# Which of the crystals that contain gallium has the wanted band gap

Which of these 12 crystals that contain gallium comes to a band gap of 0.829 eV, within 0.100 eV? Each is calculated in turn with HISS using the unnamed plane-wave code. Earlier calculations give the mean nearest-neighbour distance of each candidate:

\begin{tabular}{lr}
\hline
candidate & mean nearest-neighbour distance (Å) \\
\hline
Al2Ga4P3N3 (P3m1) & 2.049 \\
GaAgO2 (R-3m) & 2.011 \\
Mg2GaAgTe4 (I-42m) & 2.685 \\
AlGaCu10Hg4 (Cmmm) & 2.589 \\
AlGaIn2Se4 (I-42m) & 2.588 \\
AlGa2Cd3Bi3Te3 (Cm) & 2.721 \\
Al2GaIn2P5 (R3m) & 2.389 \\
Sc2Ga4FeGe2 (I4/mmm) & 2.552 \\
MgGaInSe4 (R3m) & 2.503 \\
Al2Ga4As3P3 (P3m1) & 2.384 \\
Ga2CuAgTe2SeS (P1) & 2.432 \\
Ga2CuAgTe2S2 (C2) & 2.426 \\
\hline
\end{tabular}

Within crystals that contain gallium, earlier results link a larger mean nearest-neighbour distance to a smaller band gap in most cases. This points the search to the next candidate.

First comes AlGa2Cd3Bi3Te3, whose band gap is 0.157 eV.

The last value is too low. A smaller mean nearest-neighbour distance points to AlGaIn2Se4, at 2.588 Å, which gives 0.339 eV.

Since the value falls short of the target, MgGaInSe4 follows, with a smaller mean nearest-neighbour distance of 2.503 Å. It yields 0.827 eV.

This crystal is therefore the one sought, and the search ends after three runs.